The aim was an energy above the undeformed crystal of 1.2 meV/atom for Si (diamond), with a tolerance of 0.3 meV/atom, reached by varying the shear strain ε_xy. All runs were done in the unnamed code at the LDA level. Runs were available for +0.29, +0.57, +0.86, +1.14, +1.43, +1.71 and +2 %, and only for these.

The first run, at +1.43 %, gave 3.8 meV/atom. +0.86 % was run next and gave 1.4 meV/atom. It lay on the side indicated by physics, since the energy rises as the crystal is deformed further and the value so far had been too high. With this the target of 1.2 meV/atom was met within the tolerance, and the search stopped.